### Strain along [010] under uniaxial stress needed to reach a target effective hole mass in Li5PS4Cl2 (Amm2)

For Li5PS4Cl2 (Amm2), the question is which strain along [010] under uniaxial stress gives an effective hole mass of 1.13 mₑ, within 0.01 mₑ. Calculations with LDA, run in GPAW 26.7.0 with local orbitals, are used to answer it. The crystal structures were relaxed beforehand with PBEsol, a different method from the one used for the values here. The data set covers the settings -4.5, -3, -1.5 and 0 % and no others.

The search starts at 0 %, and the value there is 1.34 mₑ. The search began at one boundary of the settings, where the value proved too high. Moving to the only side left, it tries −1.5 % and finds 1.22 mₑ. The last two results, joined by a straight line, reach the target at about −2.6 %. Taking the nearest available setting, −3 %, gives 1.12 mₑ. This is close enough to 1.13 mₑ to stop, after three runs in total.